## Which of the crystals of space group Pnma meets a target net spin moment per atom

The aim is to find, among 16 crystals of space group Pnma, one with a net spin moment per atom of 1.4 μB, give or take 0.1 μB. Candidates are calculated one by one with PBE+U in VASP. Here is the volume per atom for each candidate, taken from earlier calculations.

```json
[
  {"candidate": "GdZnCu4Au", "volume per atom (Å³)": 15.67},
  {"candidate": "EuHfS3", "volume per atom (Å³)": 23.15},
  {"candidate": "EuIBr", "volume per atom (Å³)": 33.91},
  {"candidate": "EuBi2S4", "volume per atom (Å³)": 26.47},
  {"candidate": "CaFeSiO4", "volume per atom (Å³)": 12.87},
  {"candidate": "KMnCrO4", "volume per atom (Å³)": 12.04},
  {"candidate": "BaGdZn", "volume per atom (Å³)": 33.43},
  {"candidate": "EuInAu", "volume per atom (Å³)": 26.46},
  {"candidate": "LiYMnO4", "volume per atom (Å³)": 13.01},
  {"candidate": "GdCoSb", "volume per atom (Å³)": 20.74},
  {"candidate": "GdCrO3", "volume per atom (Å³)": 11.67},
  {"candidate": "TiMnTlO4", "volume per atom (Å³)": 14.26},
  {"candidate": "CsMnAsO4", "volume per atom (Å³)": 21.07},
  {"candidate": "VFeBO4", "volume per atom (Å³)": 10.36},
  {"candidate": "MgCoSiO4", "volume per atom (Å³)": 10.73},
  {"candidate": "GdVTlO4", "volume per atom (Å³)": 15.28}
]
```

Previous results for crystals of space group Pnma point to a simple pattern. Where the volume per atom is larger, the net spin moment per atom is mostly larger as well, and the search follows that. The search opens with GdCrO3, and the result is 0.0 μB. The result is below the target. Moving to a larger volume per atom, we try EuHfS3 (23.15 Å³), which gives 1.4 μB. This crystal meets the target, so the search is done.